**Searching crystals of space group P4/mmm that contain rhodium for a given density**

Here the task is to find, among 13 crystals of space group P4/mmm that contain rhodium, a crystal whose density is 6.654 g/cm³, with a tolerance of 0.300 g/cm³. Each candidate is calculated separately with LDA, running VASP 6.6.1. I already know the mean atomic mass of all candidates. Here it is:

```
candidate,mean atomic mass (u)
AlCuRh2,74
Al2RhIr,87
TaRhW2,163
Al3RhIr2,95
Al3Cu2Rh,52
Al2RhRu,64
Al3Ni2Rh,50
MnRh,79
Al8Co3Ni4Rh,46
Al4Ni2AgRh,55
Rh2WMo,121
Al3RhRu2,64
TaAl2Rh,84
```

Earlier results tell me that, for crystals of space group P4/mmm that contain rhodium, the density mostly follows the mean atomic mass. This guides which candidate I try next.

For Rh2WMo, the first candidate, I find 14.297 g/cm³. Too high, then. I move to Al8Co3Ni4Rh, whose mean atomic mass is lower at 46 u, and get 6.613 g/cm³. This is near enough to 6.654 g/cm³, and I take this crystal as the one sought.